Searching crystals of space group I4/mmm that contain oxygen for a wanted net spin moment per atom

Which of 13 crystals of space group I4/mmm that contain oxygen has a net spin moment per atom of 0.935 μB, within 0.070 μB? We calculate the net spin moment per atom for one candidate at a time with r2SCAN in the unnamed code.

The volume per atom of every candidate is already known from earlier calculations. The table below collects these values.

| candidate | volume per atom (Å³) |
|---|---|
| Sr2CrO4 | 12.86 |
| Nd2CuO4 | 13.17 |
| La2MoO2 | 22.94 |
| Ba2Fe2Se2Cl2O | 22.35 |
| VPb2O4 | 13.52 |
| Ta2FeRuPb4O12 | 12.89 |
| Ba2Fe2Se2OF2 | 19.09 |
| Eu3In2O5F2 | 15.42 |
| Sr2VO4 | 13.06 |
| Ta2AlRuPb4O12 | 12.58 |
| Gd2CuO4 | 12.75 |
| Lu2NiO4 | 11.45 |
| Ba2MnMoO6 | 13.70 |

For crystals of space group I4/mmm that contain oxygen, a larger volume per atom has mostly gone along with a larger net spin moment per atom in earlier results. That trend guides which candidate to try.

The first candidate is VPb2O4, with a net spin moment per atom of 0.143 μB. Since the result is below the target, the next candidate should have a larger volume per atom. We pick Ba2Fe2Se2OF2 (19.09 Å³), which gives 0.889 μB. It therefore matches the target of 0.935 μB, and the search is complete.